### Selecting crystals that contain gallium by their minimum direct gap

We looked for a minimum direct gap of 5.22 eV, within 0.20 eV, among 11 crystals that contain gallium. One candidate at a time was calculated with LAK in VASP. The crystal structures had been relaxed beforehand with a different method, PBEsol. The following table lists the mean atomic mass, which is known for every candidate.

```
candidate   structure  mean atomic mass (u)
Al2GaF9        P4/mmm                  24.6
GaInCu2Se4        I-4                  78.4
GaSb2N3            Cm                  59.2
NbGaC2         P6_3mc                  46.7
GaInN2           Cmmm                  53.1
Sc2GaN3         P-3m1                  33.6
AlGaO3             R3                  28.9
Sc3GaN4          R-3m                  32.6
InGaZnO4          R3m                  44.8
GaBAs2            R3m                  57.6
Ga2In3AsP4       Imm2                  68.3
```

Among crystals that contain gallium, a higher mean atomic mass mostly goes with a smaller minimum direct gap, according to earlier results. We use this to guide the search.

We started with Sc3GaN4, which gave 2.18 eV. The value was too low. The next candidate, Al2GaF9, has a lower mean atomic mass of 24.6 u, and it gave 7.58 eV. Drawing a straight line through the last two results gives a mean atomic mass of about 28.1 u for the target. We chose AlGaO3, at 28.9 u, and obtained 5.09 eV. It is therefore the crystal that was looked for. The search required three runs.